**Searching point defects in crystals that contain platinum for a given substitution energy**

There are 11 point defects in crystals that contain platinum to choose from. We look for one with a substitution energy of 1.5 eV, within 0.1 eV, calculating one candidate at a time with PBEsol in VASP. For each candidate, the change in volume per atom is already known from previous calculations. The table below shows these values.

| candidate | crystal structure | defect | change in volume (%) |
|---|---|---|---|
| Pd2Pt | P-3m1 | Co-doped, cell of 27 atoms | -0.850 |
| Li2PtH4 | I4/mmm | Cu-doped, cell of 28 atoms | -2.763 |
| HgPtSn | half-Heusler | Ga-doped, cell of 24 atoms | 0.863 |
| Pt2Si | I4/mmm | Au-doped, cell of 24 atoms | 0.955 |
| In2Pt | antifluorite | Al-doped, cell of 24 atoms | -1.191 |
| CoPtO2 | R-3m | Ag-doped, cell of 28 atoms | 3.704 |
| Rb2PtCl4 | P4/mmm | Au-doped, cell of 28 atoms | 0.682 |
| PtS | P4_2/mmc | P-doped, −1% biaxial strain in the (001) plane, cell of 32 atoms | 0.443 |
| AuPt3 | Cu3Au type | Cu-doped, cell of 32 atoms | -1.010 |
| Pt4TeSe4S3 | P3m1 | As-doped, cell of 36 atoms | -0.787 |
| Pt2MoSi3 | Pmc2_1 | As-doped, cell of 24 atoms | 1.019 |

In earlier results for point defects in crystals that contain platinum, the change in volume per atom and the substitution energy mostly rise together, so a larger change in volume per atom points to a higher substitution energy. This rule informs the choice. We begin with Ga-doped HgPtSn, which gives 0.5 eV. The value lies below the target. A larger change in volume per atom is called for, and As-doped Pt2MoSi3, at 1.019 %, gives 1.2 eV. The next candidate, Ag-doped CoPtO2, has a larger change in volume per atom of 3.704 %, since the last result was too low. It gives 4.4 eV. The rule that guided the search, together with the results obtained, points to a change in volume per atom between 1.019 % and 3.704 %. No candidate that remains untried has a change in volume per atom in this range. The search therefore ends here without a result. Of the crystals computed, As-doped Pt2MoSi3 came closest, with 1.2 eV.